At which strain along [001] under uniaxial stress does the band gap of MnH4Cl2O2 (C2/m) come to 3.819 eV, within 0.010 eV? We answer this with mBJ calculations in VASP. The structures used here had been relaxed with r2SCAN. Runs are possible only at -3, -1.5, 0, +1.5 and +3 %.

The first run, at 0 %, gives 3.704 eV.

The value is too low, but a single run cannot tell which way to move. At +1.5 % we get 3.764 eV.

By a straight line through the last two points, the target lies near +2.9 %. At +3 %, the closest available, the result is 3.818 eV.

The result meets the target of 3.819 eV within tolerance, and the search is complete.